Looking among crystals that contain indium for one with a given bulk modulus

The question is which of 9 crystals that contain indium has a bulk modulus of 94.45 GPa, within 6.00 GPa. The bulk modulus is calculated for one candidate at a time with MACE-MPA-0+D3(BJ) in MACE 0.3.16.

From earlier calculations, the volume per atom of each candidate is already known:

| candidate | structure | volume per atom (Å³) |
|---|---|---|
| YIn4N5 | Immm | 13.11 |
| In4SeS3 | R3m | 27.87 |
| In4TeSe2S | R3m | 30.38 |
| Al5InP6 | P31m | 21.10 |
| GaInSb2 | P3m1 | 31.67 |
| YSc4In2N7 | Cm | 12.06 |
| YSc3InN5 | R3m | 12.15 |
| InCuSeS | Cc | 22.67 |
| Y2GaInSe6 | P-6m2 | 27.19 |

Since earlier results for crystals that contain indium show that a larger volume per atom mostly comes with a lower bulk modulus, that relation is used to decide which candidate to try.

The first candidate is YIn4N5, and its bulk modulus comes out at 171.37 GPa.

As the result lies above the target, the search continues with InCuSeS, where the volume per atom is larger at 22.67 Å³, and obtains 66.31 GPa.

From a straight line through the last two points, the target should lie at a volume per atom of around 20.11 Å³. Al5InP6, at 21.10 Å³, is the closest of those left and gives 92.76 GPa.

This is the crystal we were looking for, so the search stops here.